For BaSrTi2O6 (P4/mmm), the biaxial strain in the (110) plane that gives a mean nearest-neighbour distance of 2.116 Å within 0.001 Å is determined with r2SCAN, using VASP. The available settings are limited to -1.5, -1, -0.5 and 0 %.

At 0 %, a value of 2.130 Å is obtained in the first run.

Because stretching a crystal usually moves its atoms apart, and the value so far is too high, the search was moved to −1 %. A value of 2.116 Å was found. The tolerance is met, and the search is concluded after two runs.